Which of 9 crystals of four elements has a maximum zone-centre phonon frequency without LO shift of 177.0 cm⁻¹, within 8.0 cm⁻¹? To find out, we calculate the maximum zone-centre phonon frequency without LO shift for one candidate after another with PET-OMat-S+D3(BJ) in UPET.

For guidance, the table below gives the known mean atomic mass of each candidate.

| candidate | structure | mean atomic mass (u) |
|---|---|---|
| AlAgHg2Te4 | I-42m | 131 |
| AsPTeSe2 | Cm | 78 |
| Bi2Sb4Te3Se6 | C2/m | 117 |
| GeSn3Se6S2 | P-3m1 | 81 |
| CdHgSeS | P3m1 | 106 |
| MgZn2Cd3S6 | P3m1 | 57 |
| GaIn3Se2S2 | R3m | 80 |
| In4Bi2Te8Se | Cm | 132 |
| LuScB2S6 | R-3 | 43 |

The choice is guided by a pattern seen in earlier results for crystals of four elements: a higher mean atomic mass mostly comes with a lower maximum zone-centre phonon frequency without LO shift.

Starting with GaIn3Se2S2, the maximum zone-centre phonon frequency without LO shift is 284.1 cm⁻¹.

That is too high, so a crystal with a higher mean atomic mass is next: CdHgSeS, whose mean atomic mass is 106 u. It gives 246.1 cm⁻¹.

The target lies below this value. The next crystal should have a higher mean atomic mass, and Bi2Sb4Te3Se6, at 117 u, is chosen. Its result is 176.8 cm⁻¹.

Since the result agrees with the target value, 177.0 cm⁻¹, within the tolerance, this is the crystal we wanted.